Candidates for a given Debye temperature among crystals of space group I4/mmm

Among 12 crystals of space group I4/mmm, a crystal with a Debye temperature of 250.1 K, within 10.0 K, is sought. Candidates are calculated one after the other with MACE-MPA-0 in MACE 0.3.16. The following table lists the mean nearest-neighbour distance of the candidates, taken from earlier calculations.

| candidate | mean nearest-neighbour distance (Å) |
|---|---|
| Al8Co4Ni2PtRh | 2.495 |
| AgHg4Pd4 | 2.842 |
| Co2Ni3Si10 | 2.328 |
| HfCr2N3 | 2.013 |
| Hf2W3N5 | 2.169 |
| Ta3Nb3Co4Cu2 | 2.683 |
| Zr2Hf3N5 | 2.244 |
| Ba4HfTi2SnO12 | 2.198 |
| TaMo2 | 2.750 |
| K2Na2HCl3 | 2.799 |
| Fe4Pt | 2.516 |
| Ba2SrCaTi4O12 | 2.141 |

Earlier results for crystals of space group I4/mmm show that those with a larger mean nearest-neighbour distance mostly have a lower Debye temperature. This trend is used to guide the choice of candidates.

1. A first calculation was made for TaMo2, giving 394.8 K.
2. That is too high, so the next candidate should have a larger mean nearest-neighbour distance: AgHg4Pd4, with a mean nearest-neighbour distance of 2.842 Å. It gives 169.8 K.
3. From a straight line through the last two points, the target is expected at a mean nearest-neighbour distance of about 2.809 Å. The run was made for K2Na2HCl3, whose mean nearest-neighbour distance of 2.799 Å is closest, giving 263.6 K.

The search has been concluded without a match. On the basis of the results obtained so far and the rule used to guide the search, the wanted crystal is expected to have a mean nearest-neighbour distance between 2.799 Å and 2.842 Å, but none of the untried candidates falls in that range. The closest result, 263.6 K, was obtained for K2Na2HCl3.